## Finding the pressure that gives SiC (wurtzite) a desired volume per atom

The aim here is to find the pressure at which SiC (wurtzite) has a volume per atom of 9.59 Å³ to within 0.06 Å³. We address this with LDA in the unnamed code. Runs are available at -2, -1, 0, 0.9, 2.1, 4.5, 9, 15 and 30 GPa and at no other settings.

A first run at 0 GPa returns 10.14 Å³.
The value so far is too high. Since pressure lowers the volume per atom, the next run moved to 9 GPa, which gave 9.78 Å³.
A straight line through the last two runs reaches the target at about 13.75 GPa. The nearest available setting is 15 GPa, which gives 9.57 Å³.
At 15 GPa we obtain 9.57 Å³, close enough to 9.59 Å³, and the search ends after three runs.

The runs are gathered below, in the same order in which they were performed.

```
pressure (GPa)  volume per atom (Å³)
0                              10.14
9                               9.78
15                              9.57
```